**Tuning the density of states near the Fermi level of NbW (Cmmm) by thickness of a film with (010) faces**

Goal: a density of states near the Fermi level of 0.808 states/eV per atom for NbW (Cmmm), within 0.020 states/eV per atom, by choice of thickness of a film with (010) faces. The runs are done with PBE in CP2K. Before the calculations, each structure was relaxed using LDA. Only the settings 4.5, 6.7, 9 and 11.2 Å are available for runs.

At 6.7 Å, the first calculation yields 0.976 states/eV per atom. Too high, but a single point does not tell the direction. The second run, at 9 Å, gives 0.856 states/eV per atom. The last step went the right way but not far enough. The next run, at 11.2 Å, gives 0.800 states/eV per atom. The deviation from the target of 0.808 states/eV per atom is within the tolerance, so no further runs are needed.

The table gives each of these runs in the order in which they were carried out.

| thickness (Å) | DOS within 0.2 eV of the Fermi level (states/eV per atom) |
|---|---|
| 6.7 | 0.976 |
| 9 | 0.856 |
| 11.2 | 0.800 |